Tuning the surface energy of Bi (R-3m) through the thickness of a film with (11-20) faces

We searched for the thickness of a film with (11-20) faces that gave Bi (R-3m) a surface energy of 0.53 J/m², within 0.01 J/m². The calculations used PBEsol in GPAW. We could run the calculations at 4.5, 9.1, 13.6 and 18.1 Å and at no other settings.

A first run at 4.5 Å came out at 0.33 J/m². The first run sat at the edge of the available settings, and its value came out too low. That left one side to search. 13.6 Å came next and gave 0.49 J/m². Still short of the target, but in the right direction. We continued to 18.1 Å, which gave 0.52 J/m². That fell within the tolerance. No further run was needed.